Tuning the minimum direct gap of ZrSi3O8 (Fmm2) by strain along [001] under uniaxial stress

Target: a minimum direct gap of 6.600 eV for ZrSi3O8 (Fmm2), within 0.004 eV. Setting varied: strain along [001] under uniaxial stress. Method: HSE06@PBE in GPAW. Structure relaxation was done with PBE prior to the calculations listed here. Values are available at -3, -2, -1 and 0 %. Other settings have no entries.

The first run, at 0 %, gives 6.538 eV. The first run used a setting at one end of the range. Its result was too low. Only settings on one side are left. The next run uses -1 % and gives 6.572 eV. The last two runs give a linear estimate of about -1.8 %. The next run is at -2 %, the nearest available setting. It gives 6.598 eV. This is within the tolerance. The search ends here.